# Crystals that contain carbon screened for a target mean nearest-neighbour distance

Among 10 crystals that contain carbon, one is sought with a mean nearest-neighbour distance of 2.0113 Å, within 0.0100 Å. Since each mean nearest-neighbour distance must be calculated with LDA in VASP 6.6.1, the candidates are taken one by one. The mean atomic mass is already known for each candidate and is listed below.

| candidate | structure | mean atomic mass (u) |
|---|---|---|
| Si4Ge2SnC3 | R3m | 41 |
| ZrTiC | R3m | 50 |
| SiC | P4_2/mnm | 20 |
| ZrSi5C6 | P3m1 | 25 |
| Cr2AlC | P6_3/mmc | 36 |
| VSbC2 | P6_3mc | 49 |
| MnNi3B2C2 | P-6m2 | 35 |
| NbWCN | Pmn2_1 | 76 |
| Ta3SiC2 | P-3m1 | 99 |
| Fe4Si3C | R3 | 40 |

Among crystals that contain carbon, a higher mean atomic mass has mostly been found together with a larger mean nearest-neighbour distance in earlier results. The search makes use of this.

The calculation for SiC, the first candidate, yields 1.8531 Å. Too low. We move to a higher mean atomic mass and take VSbC2, whose mean atomic mass is 49 u. The result is 2.0089 Å. With this value the target of 2.0113 Å is met within the tolerance, and this crystal is taken as the one sought.